The aim of this search is to identify, among 9 films with (010) faces that contain nitrogen, one whose ionisation energy equals 6.300 eV to within 0.100 eV. Each candidate was calculated individually with SIESTA at the LDA level. Prior to these calculations, the geometries were optimised with PBE. The following table lists, for each candidate, the band gap established in earlier calculations.

```
candidate       crystal structure    film  band gap (eV)
Al2GaInN4(010)                 Cm   8.1 Å            1.4
Sc2AlInN4(010)               C2/m   4.8 Å            0.3
MgSiN2(010)                Pna2_1   6.5 Å            2.7
Si2N2O(010)                Cmc2_1  11.1 Å            2.9
Si2GeN4(010)               P2_1/m   6.0 Å            1.5
Ga3InN4(010)                   Cm   8.3 Å            1.0
Ge2SiN4(010)               P2_1/m   6.1 Å            1.3
YScN2(010)                   C2/m   8.3 Å            0.3
Y2Sc3AlN6(010)               C2/m  14.6 Å            0.4
```

Previous results for films with (010) faces that contain nitrogen show a general tendency for the ionisation energy to be higher when the band gap is larger, and candidates were chosen with this in mind. The first calculation, for Si2N2O(010), yields an ionisation energy of 6.858 eV. Being above the target, this result points to a smaller band gap. Si2GeN4(010), with 1.5 eV, was therefore calculated next and gives 6.330 eV. This crystal meets the requirement, and no further candidates were examined.